In this example we search 9 films that contain titanium for one with a density of states near the Fermi level of 1.10 states/eV per atom, within 0.02 states/eV per atom. Each candidate's density of states near the Fermi level is calculated in turn with r2SCAN in the unnamed code.

Here is the mean nearest-neighbour distance of each candidate, as found in earlier calculations.

| candidate | crystal structure | film | mean nearest-neighbour distance (Å) |
|---|---|---|---|
| Ti2NiIrGe2(100) | Pmn2_1 | 5.8 Å | 2.451 |
| Ti2Mo5(100) | C2/m | 9.8 Å | 2.645 |
| ZrTiSi4(110) | F222 | 8.6 Å | 2.517 |
| Ti2NiPtSi2(100) | Pmn2_1 | 3.7 Å | 2.401 |
| Ti4Al3(0001) | P6_3/m | 6.7 Å | 2.739 |
| Ti2CN(11-20) | R-3m | 6.0 Å | 1.999 |
| TiNbCN(010) | C2/m | 6.1 Å | 2.044 |
| Ti2Ta5W7(100) | – | 11 Å, Ti at the surface | 2.702 |
| TiNiSi4(11-20) | R-3m | 3.6 Å | 2.295 |

Among films that contain titanium, a larger mean nearest-neighbour distance has mostly gone with a higher density of states near the Fermi level in earlier results, and this helps us decide what to try next.

First, ZrTiSi4(110): the calculation gives 0.57 states/eV per atom.

The result is below the target, so the next candidate should have a larger mean nearest-neighbour distance. We choose Ti4Al3(0001), with 2.739 Å, and get 1.09 states/eV per atom.

This lies within the tolerance, so we have found our crystal after two runs.